### Finding the pressure that gives InCuSe2 (P-4m2) a chosen change in volume per atom

At what pressure does the change in volume per atom of InCuSe2 (P-4m2) reach −0.73 %, within 0.10 %? We answer this with calculations using PBEsol in Quantum ESPRESSO. Only the following settings are available for runs: 0.5, 1, 1.5 and 2 GPa.

We begin at 1.5 GPa and obtain −2.36 %. We are below the target and do not yet know in which direction the value rises, so a second run is made at 2 GPa. It yields −3.01 %.

From a straight line through the last two points we estimate 0.25 GPa. The closest setting available is 0.5 GPa, giving −0.79 %. We have reached the target of −0.73 % within the tolerance, which ends the search.